This section asks one question. What pressure gives Sr2CuI2Cl4 (I4/mmm) a mean nearest-neighbour distance of 2.5775 Å, within 0.0030 Å? Runs with r2SCAN in the unnamed plane-wave code settle it. Only the settings 0, 1.5, 3 and 4.5 GPa are available for runs.

The search begins at 0 GPa, with a result of 2.5916 Å.

The value so far is too high. It is known that pressure usually brings the atoms closer together. The next run therefore used 1.5 GPa and gave 2.5758 Å.

This is close enough to the target of 2.5775 Å. The search stops here.

Interpolation between the runs puts an exact value of 2.5775 Å near 1.34 GPa.